# Required strain along [111] under uniaxial stress for a given transverse strain of CaO (rock salt)

This memo records a search for the strain along [111] under uniaxial stress at which CaO (rock salt) reaches a transverse strain of 0.544 %, give or take 0.050 %. All runs use rigid-ion Morse in LAMMPS. For this check, calculations are possible at -1.6, -0.8, +0.8 and +1.6 % only, and I cannot add intermediate settings.

Starting point: -0.8 %, with a result of 0.268 %.

Status: the value is too low. From physics, a crystal that is stretched in one direction usually shrinks across it. I therefore ran -1.6 % next, which returned 0.543 %. The result is within tolerance of the target, so no further runs are needed. Total: two runs.